Selecting by substitution energy among carbon-doped crystals that contain phosphorus

The task is to identify, from 9 carbon-doped crystals that contain phosphorus, a crystal whose substitution energy equals 2.111 eV within 0.070 eV. I proceed candidate by candidate, calculating the substitution energy with PBEsol in GPAW. From earlier calculations, the distance to the site's neighbours of each candidate is already known. I list these values in the following table.

| candidate | crystal structure | defect | mean distance to neighbours (Å) |
|---|---|---|---|
| In3AsP2 | P-3m1 | C-doped, cell of 24 atoms | 2.46 |
| SiP2 | Pa-3 | C-doped, cell of 24 atoms | 2.00 |
| In4As3P | R3m | C-doped, cell of 32 atoms | 2.22 |
| Ge2PBr | – | C-doped, sheet, cell of 32 atoms | 2.05 |
| In3As2P | P3m1 | C-doped, cell of 24 atoms | 2.23 |
| Y2PF3 | Cmmm | C-doped, cell of 24 atoms | 2.53 |
| B12AsP | R3m | C-doped, cell of 56 atoms | 1.77 |
| CaCd2P2 | P-3m1 | C-doped, cell of 30 atoms | 2.56 |
| Al4As3P | Pmm2 | C-doped, −2.4% biaxial strain in the (001) plane, cell of 32 atoms | 1.99 |

For carbon-doped crystals that contain phosphorus, previous results indicate that the substitution energy is mostly higher when the distance to the site's neighbours is larger. This tells me which candidate to take next.

I began with C-doped In3AsP2, for which the substitution energy comes out as 3.451 eV. This is too high, so I turned to a crystal with a smaller distance to the site's neighbours: C-doped Al4As3P, whose distance to the site's neighbours is 1.99 Å. It gives 2.087 eV. This crystal is the one sought, and two runs were enough to find it.